The task was to find the pressure that brought the mean nearest-neighbour distance of ZrTa3Si4 (Pmm2) to 2.5881 Å, within 0.0020 Å. Calculations were done with PBEsol in VASP. The available runs covered 0, 1.5, 4.5 and 6 GPa and no other settings.

The search began at 0 GPa, with a result of 2.6454 Å. The result so far was too high. It is known that pressure usually brings the atoms closer together, so 1.5 GPa was chosen next and gave 2.6377 Å.

The direction was right but the step too small, so we tried 4.5 GPa. This gave 2.5881 Å. This met the target of 2.5881 Å within the tolerance after three runs in total.